## Searching crystals of space group P3m1 that contain nitrogen for a given Fermi velocity

Our goal is to find, among 11 crystals of space group P3m1 that contain nitrogen, a crystal with a Fermi velocity of 2.99 ×10⁵ m/s, to within 0.09 ×10⁵ m/s. The Fermi velocity is calculated with PW91 in FLEUR MaX-R8.1, one candidate at a time. One thing to keep in mind is that the structures were relaxed with PBE before these calculations were done.

We don't have to calculate the mean atomic mass. It is already known for all candidates:

```
candidate  mean atomic mass (u)
NbWCN                        76
TaNbCN                       75
HfTaCN                       96
AlFeAsN                      43
NbCrCN                       43
AlFeSbN                      55
HfNbCN                       74
HfTiCN                       63
TaWN                        126
NbRuCN                       55
ZrHfCN                       74
```

For crystals of space group P3m1 that contain nitrogen, earlier results suggest that a higher mean atomic mass mostly goes with a higher Fermi velocity. That tells us which candidate to try.

First up is HfTiCN, with a Fermi velocity of 4.05 ×10⁵ m/s. The result exceeds the target. The next choice, AlFeAsN, has a lower mean atomic mass of 43 u and gives 2.96 ×10⁵ m/s. That settles it: this is the crystal we were looking for, found after two runs.